How to pick, from crystals that contain selenium, a crystal with a given effective electron mass

The task is to pick out, from 11 crystals that contain selenium, one that has an effective electron mass of 0.115 mₑ within 0.010 mₑ. We calculate the effective electron mass for a single candidate at a time with PBE+D3(BJ), run in CP2K.

For each candidate we also know the minimum direct gap from previous calculations. These values are collected in the following table.

```json
[
  {"candidate": "MgZn5Te3Se3 (P3m1)", "minimum direct gap (eV)": 0.66},
  {"candidate": "AlBiSe3 (R3c)", "minimum direct gap (eV)": 1.13},
  {"candidate": "ZnCdTeSe (Pmm2)", "minimum direct gap (eV)": 0.52},
  {"candidate": "Sb2SeSI2 (P2_1/m)", "minimum direct gap (eV)": 1.39},
  {"candidate": "GaIn5Se6 (Cm)", "minimum direct gap (eV)": 0.32},
  {"candidate": "MgZn4Se4S (Imm2)", "minimum direct gap (eV)": 1.48},
  {"candidate": "Sb6Te6Se2S (Cm)", "minimum direct gap (eV)": 0.33},
  {"candidate": "Sn4Se3S5 (P3m1)", "minimum direct gap (eV)": 0.87},
  {"candidate": "Cd2TeSe (P-4m2)", "minimum direct gap (eV)": 0.46},
  {"candidate": "Rb4SrSe2F2 (P4/mmm)", "minimum direct gap (eV)": 1.09},
  {"candidate": "In6Se5S (Cm)", "minimum direct gap (eV)": 0.36}
]
```

To choose among the candidates, we rely on earlier results for crystals that contain selenium. In those, a larger minimum direct gap has mostly been accompanied by a larger effective electron mass.

The first candidate is Rb4SrSe2F2, and the calculation gives an effective electron mass of 0.391 mₑ. To bring the value down toward the target, we pick a crystal with a smaller minimum direct gap, namely GaIn5Se6 with 0.32 eV. It yields 0.069 mₑ. A linear estimate from the last two results gives a minimum direct gap of about 0.43 eV. The closest remaining candidate is Cd2TeSe, at 0.46 eV. The result is 0.049 mₑ. The rule of thumb did not work for Cd2TeSe, whose result lies further from the target. The minimum direct gap is evidently not the whole story, and we keep searching. To bring the value up toward the target, we pick a crystal with a larger minimum direct gap, namely MgZn5Te3Se3 with 0.66 eV. It yields 0.109 mₑ. Since this result falls within the tolerance, we have found the crystal that matches 0.115 mₑ, after four runs.